# Biaxial strain in the (0001) plane and the volume per atom of Cd2TeSe (R3m)

For Cd2TeSe (R3m), the aim is a volume per atom of 31.542 Å³ within 0.070 Å³, reached by varying the biaxial strain in the (0001) plane. The runs use r2SCAN+rVV10 in the unnamed code. Runs can be carried out at -2, -1, 0, +1 and +2 %, and at no other setting.

A first calculation at +1 % yields 31.759 Å³. It is known that stretching a crystal usually gives it more volume. As the result so far is too high, the search moves to 0 %, where the value is 31.415 Å³. No setting in the available range achieves the target of 31.542 Å³ within the tolerance. The results for 0 % and +1 %, which are neighbours, lie on either side of it. The nearer of the two is 0 %, at 31.415 Å³, and a straight line through both results crosses the target at approximately +0.4 %.